The aim is to find, among 12 bismuth-doped crystals, a crystal with a change in volume per atom of 1.6 % within 0.2 %. Candidates are calculated one after another with PBE in GPAW. The distance to the site's neighbours of each candidate is known from earlier calculations and is listed below.

| candidate | crystal structure | defect | mean distance to neighbours (Å) |
|---|---|---|---|
| ZrHfO4 | P-4m2 | Bi-doped, cell of 24 atoms | 2.22 |
| Si7Ge | Pm | Bi-doped, cell of 32 atoms | 2.67 |
| ZnCdTeSe | P3m1 | Bi-doped, cell of 36 atoms | 2.73 |
| GeTe | R3m | Bi-doped, cell of 32 atoms | 2.89 |
| Si7Sn | P-43m | Bi-doped, cell of 32 atoms | 2.73 |
| GeSn2C | P3m1 | Bi-doped, cell of 36 atoms | 2.85 |
| Au5Sn | R32 | Bi-doped, cell of 24 atoms | 3.06 |
| MgZnO2 | P4/mmm | Bi-doped, +3% biaxial strain in the (001) plane, cell of 32 atoms | 2.34 |
| Ge2Sn | P-3m1 | Bi-doped, cell of 24 atoms | 2.86 |
| CaF2 | Pnma | Bi-doped, cell of 24 atoms | 2.57 |
| Si2Ge3Sn | P3m1 | Bi-doped, cell of 24 atoms | 2.81 |
| Si5Ge6Sn | Pmm2 | Bi-doped, cell of 24 atoms | 2.79 |

Earlier results indicate that, for bismuth-doped crystals, the change in volume per atom is mostly smaller where the distance to the site's neighbours is larger. The choice of candidates follows this pattern.

The search begins with Bi-doped Si5Ge6Sn. Its change in volume per atom is 3.6 %.

Too high. A larger distance to the site's neighbours should help, so Bi-doped Au5Sn (3.06 Å) comes next and yields 1.2 %.

This is too low, so a crystal with a smaller distance to the site's neighbours is tried next: Bi-doped GeTe, whose distance to the site's neighbours is 2.89 Å. It gives -0.5 %.

The result for Bi-doped GeTe moved away from the target, against the rule of thumb, so the distance to the site's neighbours does not account for everything. The search goes on. To bring the value up, the search moves to a smaller distance to the site's neighbours. With 2.81 Å, Bi-doped Si2Ge3Sn is chosen, and it gives 3.2 %.

A linear estimate from the last two results places the target near a distance to the site's neighbours of 2.84 Å. The closest remaining candidate is Bi-doped GeSn2C (2.85 Å), which yields 2.3 %.

The result lies above the target. The next candidate therefore has a larger distance to the site's neighbours: Bi-doped Ge2Sn, at 2.86 Å, which gives 1.6 %.

This crystal is the one that was looked for, and the search ends here.